At which thickness of a film with (110) faces does the density of states near the Fermi level of Ru (fcc) reach 1.149 states/eV per atom, within 0.005 states/eV per atom? PBEsol calculations in the unnamed code answer this. Only 4, 8, 12 and 16 Å are available as settings for the runs.

We start at 4 Å and obtain 1.528 states/eV per atom.

The run at the extreme setting returns a value above the target. This leaves settings on one side only, and the next candidate there is 12 Å. It yields 1.160 states/eV per atom.

The direction is right, the step too small. At 16 Å, further on, we obtain 1.148 states/eV per atom.

The result meets the target 1.149 states/eV per atom within the tolerance, and we stop here after three runs.